Among 10 crystals that contain oxygen, the one sought has an effective electron mass of 0.35 mₑ, allowing 0.01 mₑ. Its effective electron mass is obtained candidate by candidate with PBE in GPAW. Structural relaxation preceded these calculations and was done with PBEsol. From earlier calculations, the band gap of every candidate is already known:

| candidate | structure | band gap (eV) |
|---|---|---|
| ScAl2GaO6 | Cm | 3.8 |
| Si2CO6 | C222 | 6.0 |
| Lu2AlGaO6 | R3 | 4.5 |
| ScInO3 | R3 | 3.1 |
| LiAlO2 | R-3m | 6.5 |
| Ba3MgSn4O12 | Pmm2 | 1.3 |
| BaCaZr2O6 | Amm2 | 3.4 |
| ScZn2GaIn2O8 | Pm | 1.6 |
| SiO2 | P3_121 | 5.9 |
| LuScGa2O6 | P-3m1 | 2.6 |

The choice is guided by earlier results for crystals that contain oxygen: those with a larger band gap mostly have a larger effective electron mass. Starting with BaCaZr2O6 gives 0.75 mₑ. Since the result exceeds the target, Ba3MgSn4O12 follows, its band gap being smaller at 1.3 eV. The result is 0.29 mₑ. A straight line through the last two results puts the target at a band gap of about 1.6 eV. Of the remaining candidates, ScZn2GaIn2O8 comes nearest (1.6 eV) and gives 0.24 mₑ. With ScZn2GaIn2O8, the result moves the wrong way, which shows that band gap alone does not decide the outcome. With the result too low, ScInO3 is chosen for its larger band gap of 3.1 eV. It returns 0.42 mₑ. Joining the two latest results by a straight line points to a band gap of roughly 2.5 eV. LuScGa2O6, with 2.6 eV, is nearest among those left and yields 0.35 mₑ. That value meets the target of 0.35 mₑ, so this crystal is the one looked for.